The aim is to identify which of 12 crystals that contain tin has a mean nearest-neighbour distance of 2.5999 Å, to within 0.0300 Å. The mean nearest-neighbour distance is calculated with PBEsol in GPAW 26.7.0, one candidate at a time. For all candidates, the mean atomic mass is known in advance and is given below.

```
candidate          mean atomic mass (u)
GeSnTe2 (C2/m)                      112
AuSn (Pnma)                         158
LiNi2Sn (Heusler)                    61
Si5Ge6Sn (P3m1)                      58
Ag5Au4Sn3 (P3m1)                    140
MoSnS5 (Pmn2_1)                      54
MgHgSn2As4 (I-4)                     95
NiAuSnBi (P3m1)                     146
WSnO4 (P2_13)                        61
Ba2SnPbO6 (Fm-3m)                    70
Sn3Sb2 (Pn-3m)                      120
Zn3Pt10Sn3 (Amm2)                   156
```

In selecting candidates, use is made of the observation, based on earlier results for crystals that contain tin, that a higher mean atomic mass is mostly associated with a larger mean nearest-neighbour distance.

Starting with Si5Ge6Sn, the calculated mean nearest-neighbour distance is 2.4278 Å. To raise the result, a candidate with a higher mean atomic mass is selected, namely Ba2SnPbO6 (70 u). It yields 2.2462 Å. With Ba2SnPbO6, the result diverged from the target in spite of the rule of thumb, which suggests that more than the mean atomic mass is involved. To raise the result, a candidate with a higher mean atomic mass is selected, namely GeSnTe2 (112 u). It yields 2.9964 Å. A straight line through the last two results places the target at a mean atomic mass of about 90 u. Of the remaining candidates, MgHgSn2As4 comes nearest, with 95 u, and it gives 2.6181 Å. The result matches the target of 2.5999 Å within the tolerance, so this crystal is identified as the one sought.